**Screening crystals of three elements by minimum direct gap**

Which of 10 crystals of three elements has a minimum direct gap of 3.292 eV, within 0.200 eV? We calculate the minimum direct gap for one candidate at a time with PBE0 in VASP 6.6.1. Before these calculations, each structure was relaxed with PBEsol.

The table gives the known mean atomic mass of each candidate.

```
candidate  structure  mean atomic mass (u)
Lu2SeO2        P-3m1                    92
Pb2TeSe         R-3m                   155
Mg3ZnO4       P4/mmm                    25
ScInN2          P3m1                    47
LuVO4       I4_1/amd                    48
Ga4SbAs3        P3m1                    78
CdZnS2          P3m1                    60
Ge3Sn3N8          R3                    49
ScInN2        P4/mmm                    47
Zn2As2O7        C2/m                    36
```

Among crystals of three elements, those with a higher mean atomic mass mostly have a smaller minimum direct gap, according to earlier results. The search follows this.

The first calculation, for Zn2As2O7, gives a minimum direct gap of 4.930 eV. That is too high. So we take a crystal with a higher mean atomic mass: Ga4SbAs3, at 78 u. It gives 1.007 eV. The last two results, joined by a straight line, point to a mean atomic mass of about 54 u. Nearest among the remaining crystals is Ge3Sn3N8, with 49 u. Its result is 2.678 eV. That is too low. So we take a crystal with a lower mean atomic mass: ScInN2 (P3m1), at 47 u. It gives 3.203 eV. So this crystal is the one. The search took four runs.